Biaxial strain in the (0001) plane as a route to a target in-plane stress in Ti3GeC2 (P6_3/mmc)

To find the biaxial strain in the (0001) plane that brings the in-plane stress of Ti3GeC2 (P6_3/mmc) to -10.00 GPa within 1.00 GPa, runs with PBE in VASP 6.6.1 are made at several settings. Runs could be performed at -2.4, -1.2, +1.2 and +2.4 % and at no other settings.

At +1.2 %, the first run yields 4.56 GPa. The value so far was too high. Since more stretching needs more tensile stress, the next run moved to -2.4 %, which gave -10.34 GPa. That result is within the tolerance, and no further runs were needed. Interpolating between the runs places the exact value of -10.00 GPa at about -2.32 %.